Calculations with LDA in CP2K are used to find the biaxial strain in the (11-20) plane at which Co3Sn2S2 (R-3m) has a mean nearest-neighbour distance of 2.256 Å, within 0.002 Å. Calculations can be performed at -3, -2, -1 and 0 % only.

The initial run is made at 0 % and gives 2.266 Å.

It is known that stretching a crystal usually moves its atoms apart. As the value so far is too high, -1 % is the appropriate next setting. It yields 2.256 Å. That lies within the tolerance, which ends the search.